I wanted to know at which shear strain between [0001] and [1-100] the minimum direct gap of GaAs (wurtzite) reaches 1.11 eV, within 0.01 eV. I answered this with calculations using TPSSh in VASP 6.6.1. I had relaxed the crystal structures with HSE06 before these calculations. Only the settings 0, +1.8, +3.6 and +5.4 % are open to calculation here.

A first calculation at 0 % gives 1.18 eV. My first run used a setting at one end of the range, and its value came out too high. That leaves only the settings on one side, so I ran +3.6 % next. It gives 1.11 eV. This is within the tolerance, so I ended the search here.